The question is this. At which pressure does the density of ZnS (wurtzite) reach 4.14 g/cm³, within 0.02 g/cm³? We answer it with calculations using Stillinger-Weber in LAMMPS. The choice is restricted. Runs are possible at 0, 2.5, 5 and 7.5 GPa, and not at values in between.

The search begins at 0 GPa, and this run gives 4.10 g/cm³.

Here the result is too low. Since pressure raises the density, we can tell where to look rather than guess. The next run uses 2.5 GPa, and it yields 4.21 g/cm³. No setting gives a result within the tolerance. The target, 4.14 g/cm³, lies between the results for the neighbours 0 GPa and 2.5 GPa. The closer of these is 0 GPa, at 4.10 g/cm³. If we interpolate linearly, the target would be reached at about 0.9 GPa.